## Choosing among crystals that contain boron by volume per atom

This example searches among 15 crystals that contain boron. The goal is a volume per atom of 12.8 Å³, within 0.4 Å³. Each run calculates one candidate with r2SCAN+D3(BJ) in VASP.

The mean atomic mass of each candidate is already known. It is listed below.

```
candidate          mean atomic mass (u)
Al3B5Sb8 (P3m1)                      69
GaB3N4 (Imm2)                        20
Al3B5N8 (Amm2)                       15
InB7N8 (P-6m2)                       19
B2AsN (Cmm2)                         28
B2PN (Cm)                            17
AlBAsN (P-6m2)                       32
InBPN (R3m)                          43
AlBN2 (P-4m2)                        16
Al2B2P3N (Fmm2)                      23
ScB7N8 (Imm2)                        15
AlBP2 (P-4m2)                        25
Al4B4AsN7 (Pmm2)                     20
ScAl2B3N6 (P-6m2)                    18
InBAsN (P-6m2)                       54
```

What do earlier results tell us? For crystals that contain boron, the volume per atom is mostly larger when the mean atomic mass is higher. We pick candidates with this in mind.

For AlBAsN, the first candidate, we get 16.8 Å³. We are too high. A crystal with a lower mean atomic mass should help. Al3B5N8 has 15 u and gives 10.9 Å³. The value is below the target. The next candidate should have a higher mean atomic mass. We take Al2B2P3N, whose mean atomic mass is 23 u. The result is 13.4 Å³. This is too high. So we pick a crystal with a lower mean atomic mass: Al4B4AsN7, with 20 u. It gives 12.5 Å³. This crystal meets the target of 12.8 Å³. We stop after four runs.